### Targeting a given density within crystals of three elements

The search covers 13 crystals of three elements, looking for a density of 10.0 g/cm³ with a tolerance of 0.3 g/cm³. Each candidate is calculated separately with PBEsol in VASP. The mean atomic mass of each candidate is already known and listed below.

```
candidate  structure  mean atomic mass (u)
Cd3Pd3P2          Pm                    90
VInO3            R3c                    43
BaPtO3        P6_3mc                    76
Sr3TeO2        P-3m1                    70
Sr3V2O8         R-3m                    38
BSi2N           Pmm2                    20
NbW2C3      P6_3/mmc                    83
InNiAg          I4mm                    94
LaCoGe2         Cmcm                    86
La4PdO8         Cmmm                    61
InW6Sn          Pm-3                   167
Ag3SCl2         Immm                    71
LaHfN2        P4/mmm                    86
```

Earlier results for crystals of three elements show that those with a higher mean atomic mass mostly have a higher density, and this guides the choice of candidates. For LaCoGe2, the first candidate, the result is 7.6 g/cm³. With the result below the target, the search moves to a higher mean atomic mass and takes InNiAg (94 u), which gives 9.9 g/cm³. With this result the crystal sought is found, and no further candidates are examined.